How to screen crystals that contain selenium for a target density

Here we look for a crystal with a density of 5.565 g/cm³, within 0.060 g/cm³, among 9 crystals that contain selenium. One candidate at a time is calculated with HSE06 using VASP.

The following table shows the mean atomic mass of each candidate, known in advance.

| candidate | structure | mean atomic mass (u) |
|---|---|---|
| MgVSe2 | C2/m | 58 |
| TlCuSe2 | I-42d | 106 |
| In6TeSe2S12 | I4/m | 65 |
| Cu2HgSnSe4 | I-4 | 95 |
| GaCdSbSe | R3m | 96 |
| ZnIn2Se3S | Cm | 81 |
| BeCu2GeTeSe3 | P1 | 72 |
| Ba2HfSe2S2 | I4/mmm | 96 |
| GaAgSe2 | I-42d | 84 |

What do earlier results for crystals that contain selenium tell us? Mostly, a higher mean atomic mass goes together with a higher density, and we will let this guide the choice.

We begin with In6TeSe2S12. Its calculated density is 4.157 g/cm³.

Because the result is too low, we choose Cu2HgSnSe4, whose mean atomic mass of 95 u is higher. Its result is 6.339 g/cm³.

From the last two results, a linear estimate points to a mean atomic mass of roughly 84 u. We try GaAgSe2, whose mean atomic mass of 84 u is nearest, and obtain 5.554 g/cm³.

This is the crystal we were looking for, so the search is finished.